Problem: find one of 12 crystals of three elements with a density of 4.474 g/cm³, allowing 0.200 g/cm³. Calculations use PBEsol in VASP, one candidate at a time.

Each candidate's mean atomic mass, known in advance, is given below.

```
candidate         mean atomic mass (u)
Al7BN8 (Pm)                         19
FeNi4Pd2 (C2/m)                     72
Li2CoSe2 (P-4m2)                    46
SiGeO4 (C222_1)                     27
Sc2AlN3 (C2/c)                      26
AlAgS2 (R3m)                        50
Ag3SbO4 (P-43n)                     64
AlC2N (P222_1)                      16
Ta3CuO8 (Pmmn)                      61
Cr3GaN (Pm-3m)                      48
AlIn2N3 (P6_3mc)                    50
Ag2BrCl (Amm2)                      83
```

In earlier results for crystals of three elements, crystals with a higher mean atomic mass mostly have a higher density. This rule, which applies to crystals of three elements, directs the search.

For Li2CoSe2, the first candidate, the calculation gives 4.052 g/cm³.

The result falls short of the target. We therefore choose AlAgS2, whose mean atomic mass is higher (50 u), and obtain 4.594 g/cm³.

This is the required crystal. The search took two runs.